### A target band gap among crystals that contain magnesium

Which of 10 crystals that contain magnesium has a band gap of 0.672 eV, within 0.080 eV? The band gap is calculated with PBEsol in VASP, one candidate at a time.

The table below gives the mean nearest-neighbour distance of every candidate, taken from earlier calculations.

| candidate | mean nearest-neighbour distance (Å) |
|---|---|
| Mg2Pb2Te3Se (Fmm2) | 2.7609 |
| CaMg2Sb2 (P-3m1) | 2.9201 |
| Mg2ScCuS4 (I-42m) | 2.3585 |
| Li3MgGa4 (P-4m2) | 2.7420 |
| KMgScN2 (P-4m2) | 2.2952 |
| Mg2ZnP2 (I4/mmm) | 2.3679 |
| LiMg2 (P-6m2) | 3.0683 |
| Mg4AgPd3Sb4 (P-43m) | 2.7242 |
| Mg3CdF8 (P2/m) | 2.0061 |
| TbMgPb (half-Heusler) | 3.0052 |

Among crystals that contain magnesium, a larger mean nearest-neighbour distance mostly goes with a smaller band gap, according to earlier results. The search uses this as a guide. The first candidate is Mg3CdF8. Its band gap comes out as 4.653 eV. The result is above the target. A crystal with a larger mean nearest-neighbour distance is next, CaMg2Sb2 at 2.9201 Å, and it gives 0.680 eV. That settles it: this is the crystal that was looked for.